# Matching a target density within a set of crystals that contain carbon

Calculations with r2SCAN, performed in VASP 6.6.1 for one candidate at a time, are used to find which of 12 crystals that contain carbon has a density of 7.42 g/cm³ to within 0.30 g/cm³. As a basis for the selection, the table lists the previously known mean atomic mass of each candidate.

| candidate | structure | mean atomic mass (u) |
|---|---|---|
| Zr5Ge3PbC3 | P3m1 | 76.44 |
| TiNbC | P3m1 | 50.93 |
| CO2 | C222_1 | 14.67 |
| Hf6C5 | C2/m | 102.82 |
| ZrMoCN | P3m1 | 53.30 |
| HfNb3Mo2C3 | P3m1 | 76.13 |
| Zr3Hf3Al6C10 | P3m1 | 49.60 |
| Ge3SnPb3C | Cm | 121.28 |
| Ti5C2N3 | R-3m | 30.54 |
| SiC3 | Imm2 | 16.03 |
| Hf2AlC | P6_3/mmc | 98.99 |
| TaNb2VC2 | Cm | 73.62 |

The choice of candidates is guided by earlier results for crystals that contain carbon, in which a higher mean atomic mass mostly accompanies a higher density. The search begins with HfNb3Mo2C3, which gives 9.16 g/cm³. Since the result is too high, the search moves to a lower mean atomic mass. The candidate ZrMoCN, whose mean atomic mass is 53.30 u, gives 7.56 g/cm³. It is thus the crystal that was sought, and the search ends here.